We search 10 crystals of four elements for a density of 7.7 g/cm³, within 0.4 g/cm³. Each candidate needs its own calculation. These use PBEsol in VASP.

The table below lists the candidates with their known mean atomic mass.

| candidate | structure | mean atomic mass (u) |
|---|---|---|
| ScGaAsN | P3m1 | 50.90 |
| K3NaBr2O | I4mm | 45.16 |
| TaW2CN2 | Amm2 | 98.11 |
| HfZn4SnO8 | F-43m | 49.05 |
| CsAsH2O4 | P2_1/m | 34.23 |
| Hf3Ti2MoN6 | C2/m | 67.60 |
| Cu2GeSnP4 | I-4 | 55.29 |
| Ga2In4As5P | Cm | 83.69 |
| MnCoNi3Pt3 | P-4m2 | 109.40 |
| BaHfIn2O6 | P4/mmm | 64.15 |

Earlier results for crystals of four elements show a trend. Those with a higher mean atomic mass mostly have a higher density. We use this to choose the next candidate.

CsAsH2O4 is calculated first. Its density is 3.6 g/cm³. This is too low. So we pick a crystal with a higher mean atomic mass: Cu2GeSnP4, with 55.29 u. It gives 4.7 g/cm³. The last result is too low. We therefore try Hf3Ti2MoN6, whose mean atomic mass of 67.60 u is higher. This gives 10.7 g/cm³. A straight line through the last two results puts the target at a mean atomic mass of about 61.45 u. Of the remaining candidates, BaHfIn2O6 comes nearest, with 64.15 u. It gives 7.9 g/cm³. The tolerance is met. We have found the crystal we were looking for.